Finding the strain along [001] under uniaxial stress at which BiSCl (Pnma) reaches a given minimum direct gap

For BiSCl (Pnma), the minimum direct gap depends on the strain along [001] under uniaxial stress. Using GLLB-SC in GPAW 26.7.0, we search for the strain along [001] under uniaxial stress that gives 3.24 eV, within 0.01 eV. The crystal structures were relaxed beforehand with PBE+D3(BJ). Consider only 0, +1.5, +3 and +4.5 %, since runs at any other setting are not possible here.

The run at 0 % returns 3.17 eV. At the outermost setting the value is too low. The remaining candidates all lie on one side, and the next is +1.5 %. This run gives 3.22 eV. Right direction, too small a step. At +3 % the calculation gives 3.28 eV. The target 3.24 eV is bracketed by the adjacent settings +1.5 % and +3 %, but no setting gives a result within the tolerance. Of the two, +1.5 % is closer, at 3.22 eV. A linear estimate places the target at about +2.0 %.